# Picking out a crystal of wanted effective hole mass from single layers

Among 11 single layers, we look for an effective hole mass of 0.192 mₑ within 0.020 mₑ. Candidates are run one after another with PBE+D3(BJ) in GPAW 26.7.0.

Earlier calculations give the minimum direct gap of each candidate, listed below.

```
candidate	minimum direct gap (eV)
ZrHf3Se4S4	0.7
HfSn2Se6	0.9
ScBi2SbTe6	1.3
Hf2SeS3	0.9
ZrHfTiS6	1.1
ZrHf3S8	1.2
GeP	1.8
BiI3	2.7
W2SeS3	1.8
Hf4Se5S3	0.7
AlInS3	2.1
```

Guiding the search is a trend seen earlier in single layers, whose members with a larger minimum direct gap mostly show a larger effective hole mass.

Starting from HfSn2Se6, the calculated effective hole mass is 0.277 mₑ. Too high. Moving to a smaller minimum direct gap, we try ZrHf3Se4S4 (0.7 eV) and get 0.202 mₑ. The search is therefore over: this crystal meets 0.192 mₑ.